For GaSb (zinc blende), the thickness of a film with (110) faces that brings the minimum direct gap to 1.27 eV within 0.03 eV was sought through calculations with PBEsol in GPAW 26.7.0. No settings other than 4.3, 8.6, 13 and 17.3 Å can be used in the calculations.

The first run, at 13 Å, gave 0.71 eV.

As the value was too low and the direction of change was not yet known, a second run was made at 17.3 Å. It gave 0.57 eV.

Reversing the direction, a run was made at 8.6 Å, which yielded 1.00 eV.

Continuing in the same direction, a run was made at 4.3 Å, which yielded 1.26 eV.

The target of 1.27 eV was thus met within the tolerance, and no further runs were made.

In the following table, each run is listed in the order of its execution.

```
thickness (Å),minimum direct gap (eV)
13,0.71
17.3,0.57
8.6,1.00
4.3,1.26
```